# Finding a target density among crystals that contain selenium

I want to find which of 10 crystals that contain selenium has a density of 7.138 g/cm³, within 0.200 g/cm³. I calculate the density for one candidate at a time with revPBE+D3(BJ) in CP2K. Candidates with their mean atomic mass, known in advance:

```
candidate,structure,mean atomic mass (u)
AuBiSe2,R-3m,141
GaSe,P6_3/mmc,74
Zn5TeSe4,I-4m2,77
ZnSe,P4/nmm,72
GaIn2Cu3Se6,P-4m2,80
CaSe,rock salt,60
Mg5TeSe4,I-4m2,57
Hg4Te2SeS,Pm,146
AgTeSe2,I4/mmm,98
SiSe2,rutile,62
```

I go by a trend among crystals that contain selenium: a higher mean atomic mass usually comes with a higher density.

The first candidate is ZnSe, and its density comes out as 5.882 g/cm³. That falls short, so I went to a higher mean atomic mass with AgTeSe2 (98 u): 7.245 g/cm³. This is within tolerance, so the search ends here after two runs.